An ionisation energy to order: picking from films with (11-20) faces

Among 14 films with (11-20) faces, we look for one whose ionisation energy is 5.531 eV, give or take 0.100 eV, using PBE in GPAW to calculate one candidate after another. The atomic positions and cell shapes were taken from LDA relaxations done beforehand.

From earlier calculations, the band gap of each candidate is already known:

\begin{tabular}{lrrr}
\hline
candidate & crystal structure & film & band gap (eV) \\
\hline
Al2Ga2In2As5N(11-20) & – & 8 Å, N at the surface & 1.020 \\
SnPbTe2(11-20) & R-3m & 8.9 Å & 0.577 \\
LiBSe2(11-20) & P3m1 & 8.8 Å & 1.270 \\
LiZnSb(11-20) & P6\_3mc & 6.5 Å & 0.306 \\
InCuO2(11-20) & P6\_3/mmc & 6.6 Å & 0.347 \\
In3AsP2(11-20) & P3m1 & 6.3 Å & 0.509 \\
Al2Ga2In2SbAs5(11-20) & – & 8 Å, Sb at the surface & 1.020 \\
Mg2ZnCdO4(11-20) & P3m1 & 4.9 Å & 1.871 \\
AlGaO3(11-20) & R3c & 9.7 Å & 2.369 \\
CdHgSeS(11-20) & R3m & 8.4 Å & 1.131 \\
GaSb(11-20) & – & 8 Å, Sb at the surface & 0.963 \\
AlGaInAs3(11-20) & – & 8 Å, As at the surface & 1.115 \\
Li2NbBiO6(11-20) & R-3 & 10.3 Å & 1.153 \\
Ga3SbP2(11-20) & P3m1 & 4.0 Å & 1.645 \\
\hline
\end{tabular}

A pattern from earlier results for films with (11-20) faces helps here: those whose band gap is larger mostly have an ionisation energy that is higher.

1. We begin with Al2Ga2In2SbAs5(11-20). Its ionisation energy comes out as 4.814 eV.
2. Since the result is too low, the search turns to Ga3SbP2(11-20), whose band gap is larger at 1.645 eV. Its result is 5.282 eV.
3. A linear estimate from the last two results points to a band gap near 1.978 eV. The closest remaining candidate is Mg2ZnCdO4(11-20), with 1.871 eV, and its result is 5.584 eV.

That matches the target of 5.531 eV within the tolerance, so the search ends with this crystal.